The task is to tune the biaxial strain in the (001) plane for MnFe2Ni3 (P4/mmm) until its volume per atom is 10.75 Å³, give or take 0.01 Å³. Each run is a PBEsol calculation in VASP. The setting is limited to a fixed set. It can take -1, -0.5, 0, +0.5 and +1 %, and nothing in between.

Starting at 0 % gives 10.64 Å³. So far the value is too low. Physics helps here: stretching a crystal usually gives it more volume. The next run therefore uses +1 % and gives 10.76 Å³. Close enough. The search stops after two runs. An exact value of 10.75 Å³ would need about +0.917 %, by interpolation between the runs.